**Search among crystals that contain fluorine for a crystal with the wanted shear modulus**

The question is which of 15 crystals that contain fluorine has a shear modulus of 34.81 GPa, to within 1.00 GPa. The shear modulus is calculated for one candidate at a time with WC in SIESTA.

The mean nearest-neighbour distance of each candidate is known from earlier calculations:

| candidate | structure | mean nearest-neighbour distance (Å) |
|---|---|---|
| HfVF6 | Fm-3m | 1.9991 |
| AlF3 | ReO3 type | 1.8124 |
| MgAuF3 | cubic perovskite | 2.1334 |
| Li2LuYF8 | I-4 | 1.9648 |
| BaPbF6 | R-3m | 2.1958 |
| LaH2F | P6/mmm | 2.3521 |
| LuTeF | R-3m | 2.6454 |
| CaCdPF | P4/nmm | 2.5155 |
| Li2ZrF6 | P-31m | 2.0246 |
| CsHfTlF6 | P3m1 | 2.1987 |
| Mg3HgF8 | C2/m | 2.0287 |
| Na2YTe2F | Cmmm | 2.7131 |
| CsKHfF6 | P3m1 | 2.1917 |
| Li2AgF3 | P6_3/mcm | 2.0950 |
| CaPbF4 | R-3m | 2.3790 |

The choice is steered by earlier results for crystals that contain fluorine, in which mean nearest-neighbour distance and shear modulus mostly move in opposite directions, a larger mean nearest-neighbour distance going with a lower shear modulus. A first run on CsHfTlF6 returns a shear modulus of 9.78 GPa. Below target, hence a candidate with a smaller mean nearest-neighbour distance: AlF3, with 1.8124 Å, giving 81.55 GPa. On a straight line through the last two results, the target would lie at a mean nearest-neighbour distance of roughly 2.0640 Å. Among the remaining candidates Li2AgF3 comes closest, with 2.0950 Å. It gives 21.87 GPa. Linear estimate from the last two results: a mean nearest-neighbour distance of about 2.0337 Å. The closest remaining candidate is Mg3HgF8, at 2.0287 Å, which gives 32.80 GPa. The last two results, joined by a straight line, point to a mean nearest-neighbour distance of about 2.0165 Å. Running Li2ZrF6 (2.0246 Å), the nearest remaining, gives 38.66 GPa. Stopping here. The target was 34.81 GPa, and the results together with the guiding rule put the mean nearest-neighbour distance between 2.0246 Å and 2.0287 Å. No candidate still to be tried falls within that window. The nearest we got was Mg3HgF8's value of 32.80 GPa.